Selection of a crystal by shortest interatomic distance from crystals of space group P6_3/mmc

Which of 12 crystals of space group P6_3/mmc comes to a shortest interatomic distance of 2.434 Å, within 0.030 Å, was determined through successive PBE calculations in the unnamed plane-wave code, one candidate per run. The following table lists the candidates with their previously known mean atomic masses.

| candidate | mean atomic mass (u) |
|---|---|
| Ti3SiC2 | 32.62 |
| Na2CO3 | 17.66 |
| Ti3Al | 42.65 |
| LiTaS2 | 63.00 |
| LiNbSe2 | 64.45 |
| V2AlC | 35.22 |
| AlCr2C | 35.75 |
| Nb2BS | 57.17 |
| Ru2AlC | 60.28 |
| Zr2BSe | 68.06 |
| La | 138.91 |
| Ge | 72.63 |

For crystals of space group P6_3/mmc, earlier calculations indicate that the shortest interatomic distance is mostly larger where the mean atomic mass is higher. The search made use of this.

1. A calculation for V2AlC, the first candidate, yields 2.016 Å.
2. The value being too low, the search turns to Nb2BS, which has a higher mean atomic mass (57.17 u). Its calculated value is 2.268 Å.
3. The straight line connecting the two most recent results reaches the target at a mean atomic mass of about 71.63 u, so Ge, with 72.63 u, is calculated next. It gives 2.490 Å.
4. A linear estimate from the two latest results places the target near a mean atomic mass of 68.73 u. The nearest remaining crystal is Zr2BSe (68.06 u), which yields 2.428 Å.

Its result meets the target of 2.434 Å within the tolerance, which identifies it as the crystal sought.